Which of 11 crystals that contain antimony has a minimum optical phonon frequency of 65.4 cm⁻¹, within 1.0 cm⁻¹? The minimum optical phonon frequency is calculated for one candidate at a time. The calculations use PET-MAD-S 1.6 in UPET 0.3.1.

The bulk modulus of every candidate is known from earlier calculations. Here they are.

| candidate | structure | bulk modulus (GPa) |
|---|---|---|
| GaIn3Sb3As | Amm2 | 46.8 |
| Ga4Sb2AsP | Pm | 58.2 |
| In5Sb4As | I-4m2 | 45.9 |
| AlIn2Sb2P | P3m1 | 51.5 |
| GaIn3Sb3As | Pmm2 | 46.7 |
| Ga4GeSb2Se | I-42m | 51.7 |
| Al5SbAs2P2 | Imm2 | 68.2 |
| AlGa4Sb5 | Imm2 | 49.1 |
| K2Mg2SbP | P3m1 | 23.1 |
| AlGa5InSb7 | R3m | 47.3 |
| BaZnPdSb2 | P4/nmm | 59.2 |

The choice is guided by earlier results. In crystals that contain antimony, the bulk modulus and the minimum optical phonon frequency mostly rise together. A higher bulk modulus points to a higher minimum optical phonon frequency.

Start with K2Mg2SbP. The calculation gives 34.9 cm⁻¹. The result is below the target. A crystal with a higher bulk modulus is needed. AlGa5InSb7 has a bulk modulus of 47.3 GPa, and it gives 24.6 cm⁻¹. This step went the wrong way. AlGa5InSb7 was chosen for its bulk modulus, but the result moved away. The bulk modulus alone does not decide. The search continues. Since the value is too low, the next crystal needs a higher bulk modulus. Al5SbAs2P2 has a bulk modulus of 68.2 GPa. Its calculated value is 65.6 cm⁻¹. This crystal meets the target of 65.4 cm⁻¹. The search is complete.